### Selecting among crystals with the Heusler structure by maximum zone-centre phonon frequency without LO shift

The search covers 9 crystals with the Heusler structure for a maximum zone-centre phonon frequency without LO shift of 199.54 cm⁻¹ ± 6.00 cm⁻¹. Each candidate is calculated separately with MACE-MPA-0 in MACE.

Earlier calculations give the volume per atom for each candidate:

```
candidate  volume per atom (Å³)
TiTaRu2                  15.174
MnCo2Ge                  11.801
AlRuMo2                  15.106
LaTiPt2                  20.356
MnCo2Pb                  14.496
CsLi2Sb                  27.747
CdCo2Hg                  15.630
Li2MgPb                  20.189
Ba2AgSb                  37.483
```

For crystals with the Heusler structure, earlier results link a larger volume per atom to a lower maximum zone-centre phonon frequency without LO shift in most cases. This trend guides which candidate comes next. Starting with Ba2AgSb, the calculated maximum zone-centre phonon frequency without LO shift is 90.48 cm⁻¹. The value is too low. CsLi2Sb, whose volume per atom is smaller at 27.747 Å³, gives 197.40 cm⁻¹. The result lies within the tolerance, so the search stops at this crystal.